The mean nearest-neighbour distance was to come to 1.80 Å, within 0.01 Å, for one of 9 crystals of space group Cmmm. The candidates were calculated singly with r2SCAN+D3(BJ)-ATM in the unnamed code.

The mean atomic mass of each candidate was already known and is listed below.

```
candidate   mean atomic mass (u)
TiBr2F2                       49
TiIrO4                        51
Hf3MoN4                       86
Si3SnO8                       28
Sc2TaNbO8                     41
Ba3Ti2SnO9                    51
HfTiO4                        48
ZrHf3N4                       85
SrCaTi2O6                     32
```

Previous results for crystals of space group Cmmm indicated that the mean nearest-neighbour distance mostly rose with the mean atomic mass, those with a higher mean atomic mass having a larger mean nearest-neighbour distance. The search followed this.

The calculation for ZrHf3N4, taken first, gave 2.25 Å. Being too high, the result pointed to a lower mean atomic mass. Si3SnO8 (28 u) was calculated next and gave 1.80 Å. This one fell within the tolerance and was taken as the result of the search for 1.80 Å.